Using LAK in VASP, we look for the share of In replaced by Sc that brings the transverse speed of sound of InN (rock salt) to 4.36 km/s, within 0.10 km/s. Here the calculation accepts only a few settings, namely 0, 25, 50, 75 and 100 %.

At 0 %, our first run yields 3.44 km/s. Our first choice is the setting at one end of the range, and the result is too low. Only one side is left to search. We continue with 50 %, which gives 4.33 km/s. We are now within the tolerance, so no further run is needed. The search takes two runs in total.